### Which biaxial strain in the (001) plane gives NaAg4Br5 (C2/m) the density we want?

Using PBE in VASP, we search for the biaxial strain in the (001) plane at which the density of NaAg4Br5 (C2/m) equals 5.482 g/cm³ within 0.006 g/cm³. The settings you can choose from are 0, +0.8, +1.6 and +2.4 %, and nothing in between can be run.

Starting at 0 %, we obtain 5.595 g/cm³. The current value is too high. We know that stretching a crystal usually lowers its density. That points to +1.6 % as the next setting, and it gives 5.520 g/cm³. A straight line through the last two runs reaches the target at about +2.41 %. The nearest available setting is +2.4 %, which gives 5.482 g/cm³. The result is within the tolerance, and the search is finished after three runs.

Here are all of these runs together, in the order we carried them out.

| strain (%) | density (g/cm³) |
|---|---|
| 0 | 5.595 |
| 1.6 | 5.520 |
| 2.4 | 5.482 |